**Volume per atom of GaN (wurtzite) as a function of biaxial strain in the (0001) plane**

For GaN (wurtzite), the biaxial strain in the (0001) plane is varied until the volume per atom is within 0.040 Å³ of 11.860 Å³. The runs use Tersoff in LAMMPS 22 Jul 2025. Results can be obtained for 0, +1.5, +3 and +4.5 %, and for no setting in between or beyond.

The initial run is at 0 %. It gives 11.379 Å³.

So far the result is too low. It is known that stretching a crystal usually gives it more volume. This points to +1.5 % as the next setting, and it gives 11.613 Å³.

The linear estimate from the last two runs is about +3.1 %. The closest setting that can be run is +3 %, and it gives 11.853 Å³.

This run is within the tolerance. No further settings are tried.